My aim is a crystal among 11 crystals with the half-Heusler structure that contain antimony with a minimum optical phonon frequency of 121.8 cm⁻¹, give or take 3.0 cm⁻¹. I run PET-OMat-S calculations in UPET for one candidate after another. The table below gives the volume per atom of each candidate, as known from earlier calculations.

| candidate | volume per atom (Å³) |
|---|---|
| VFeSb | 16.155 |
| YPtSb | 24.125 |
| ScPdSb | 21.638 |
| ScNiSb | 18.945 |
| HoPtSb | 23.887 |
| LiMgSb | 21.449 |
| MnPtSb | 20.142 |
| VOsSb | 18.785 |
| ScPtSb | 21.743 |
| LuPdSb | 23.089 |
| LuPtSb | 23.202 |

For crystals with the half-Heusler structure that contain antimony, the minimum optical phonon frequency is mostly lower where the volume per atom is larger, according to earlier results. This guided my choice. I started with ScNiSb. Its minimum optical phonon frequency comes out as 195.8 cm⁻¹. Above target, so the next candidate is YPtSb, with a larger volume per atom of 24.125 Å³. It gives 122.2 cm⁻¹. This crystal is the one that matches the target of 121.8 cm⁻¹, so the search is complete.